For SnO2 (rutile), we search for the share of Sn replaced by Si that gives a lattice parameter a of 4.4171 Å within 0.0300 Å. The runs use PBE in ABINIT. Calculations are available only at 0, 25, 50, 75 and 100 %.

We start at 50 %. This gives 4.5724 Å. This is too high. One run does not show which way to go. A second run at 25 % gives 4.7025 Å.

A linear estimate from the last two runs gives about 80 %. We run at 75 %, the closest setting, and obtain 4.3990 Å. This is within the tolerance of the target, so the search stops.